Search over biaxial strain in the (10-10) plane for a target maximum zone-centre phonon frequency without LO shift in MgO (wurtzite)

To find the biaxial strain in the (10-10) plane at which the maximum zone-centre phonon frequency without LO shift of MgO (wurtzite) comes to 531.44 cm⁻¹ within 0.80 cm⁻¹, we ran PBE calculations in VASP. Only the settings -2, -1, 0, +1 and +2 % were available for the runs.

The search began at 0 %. The result was 522.02 cm⁻¹. The value fell short of the target. To find the direction, we added a run at +1 % and obtained 519.11 cm⁻¹. The step had gone in the wrong direction, so we tried -1 % on the other side. The result was 525.10 cm⁻¹. Following a straight line through the last two points, the target should be reached near -3.1 %. We used -2 %, the nearest available setting, and obtained 531.55 cm⁻¹. This was close enough to 531.44 cm⁻¹, which ended the search after four runs.